For NbC (rock salt), we search for the biaxial strain in the (001) plane that gives a basal-plane product of resistivity and mean free path of 6.921 ×10⁻¹⁶ Ω m² within 0.020 ×10⁻¹⁶ Ω m², calculating each setting with PBEsol in the unnamed code. Keep in mind that calculations are available only at -1.6, -0.8, +0.8 and +1.6 %, so the answer has to be one of these settings.

The calculation at +1.6 % comes out at 7.242 ×10⁻¹⁶ Ω m².

Result of the first run, at an extreme setting: too high. Settings on one side are therefore excluded, and +0.8 % is run next. It gives 7.168 ×10⁻¹⁶ Ω m².

A straight line through the last two runs reaches the target at about -1.87 %. The nearest available setting is -1.6 %, which gives 6.927 ×10⁻¹⁶ Ω m².

That is within the tolerance, which ends the search after three runs.

All runs discussed so far are collected below in the order in which they were made.

<table>
<tr><th>strain (%)</th><th>basal-plane product of resistivity and mean free path (×10⁻¹⁶ Ω m²)</th></tr>
<tr><td>1.6</td><td>7.242</td></tr>
<tr><td>0.8</td><td>7.168</td></tr>
<tr><td>-1.6</td><td>6.927</td></tr>
</table>